### Choosing from crystals that contain indium by effective electron mass

Among 12 crystals that contain indium, the aim is one with an effective electron mass of 0.42 mₑ, within 0.01 mₑ. Candidates are calculated one after another with r2SCAN in VASP. Before these calculations, the structures were relaxed with PBEsol, a different method.

The band gap for each candidate, from earlier calculations:

| candidate | structure | band gap (eV) |
|---|---|---|
| ScAl2InN4 | Cm | 2.6 |
| ScInCd3O6 | R3m | 1.0 |
| Sc2In3B3N8 | Pm | 1.2 |
| ScInO3 | C2/m | 3.6 |
| AlIn2AsP2 | I-4m2 | 1.4 |
| Ca2YInSe5 | Cmc2_1 | 1.8 |
| Al6InSb5As2 | Imm2 | 1.1 |
| Y3Sc2InN6 | Cm | 1.1 |
| YScIn2N4 | R-3m | 1.5 |
| InBPN | R3m | 0.3 |
| ZnIn2Se4 | Ama2 | 1.2 |
| Sc3GaIn2N6 | P2/m | 1.8 |

For crystals that contain indium, earlier results show a larger effective electron mass mostly in those with a larger band gap. The search follows this. I started with Y3Sc2InN6. Its effective electron mass comes out as 0.35 mₑ. That is too low, so the next candidate has a larger band gap: YScIn2N4, at 1.5 eV. It gives 0.43 mₑ. This crystal is the one being sought, so the search ends after two runs.